Finding the biaxial strain in the (001) plane at which Ge (diamond) attains a chosen in-plane stress

I sought the biaxial strain in the (001) plane at which the in-plane stress of Ge (diamond) reaches −1.33 GPa within 0.20 GPa, using PBEsol calculations in Quantum ESPRESSO. Calculations can be carried out only at the following settings: -2, -1, +1 and +2 %.

I began at +1 % and obtained 1.19 GPa. It is known that more stretching needs more tensile stress. As my value so far was too high, I moved to −2 %, where the calculation gave −2.71 GPa. The last two runs, joined by a straight line, point to about −0.9 %. At −1 %, the closest available setting, I obtained −1.30 GPa. This lies within the tolerance around the target of −1.33 GPa, so I ended the search after three runs.